At what pressure does Si3SnO8 (R3m) reach a lattice parameter a of 5.392 Å, within 0.008 Å? I worked it out with LDA calculations in VASP 6.6.1. Keep in mind that I can only compute at 0, 2.5, 5 and 7.5 GPa.

My first run was at 2.5 GPa, which gives 5.370 Å.

At this point the value is too low. Since pressure usually shortens the lattice parameters, I moved to 0 GPa, which gave 5.410 Å.

I ended up bracketing 5.392 Å between 0 GPa and 2.5 GPa. These are adjacent settings and neither gets within the tolerance. Of the two, 0 GPa comes closest at 5.410 Å, and linear interpolation puts the target at about 1.1 GPa.